In this exercise, the density of states near the Fermi level of 10 crystals of space group Pm-3n is calculated one at a time with PBEsol in FLEUR until one comes within 0.04 states/eV per atom of 0.55 states/eV per atom. The crystal structures were relaxed beforehand with r2SCAN, a different method from the one used for these values. Known in advance is the mean atomic mass of each candidate, as listed here:

| candidate | mean atomic mass (u) |
|---|---|
| Ta3Rh | 161.44 |
| V3Sn | 67.88 |
| Nb3Al | 76.43 |
| GaMo3 | 89.39 |
| V3Ge | 56.36 |
| Mo3Sn | 101.64 |
| Ti3Ir | 83.96 |
| AlMo3 | 78.71 |
| PtW3 | 186.65 |
| V3Pb | 90.01 |

The choice is guided by earlier results for crystals of space group Pm-3n, where a lower density of states near the Fermi level is mostly found together with a higher mean atomic mass.

As a first candidate, V3Pb gives 1.53 states/eV per atom. Too high. A higher mean atomic mass is needed, so Ta3Rh (161.44 u) is next, giving 0.51 states/eV per atom. Since the result lies within the tolerance, the search is over and this crystal is the one sought.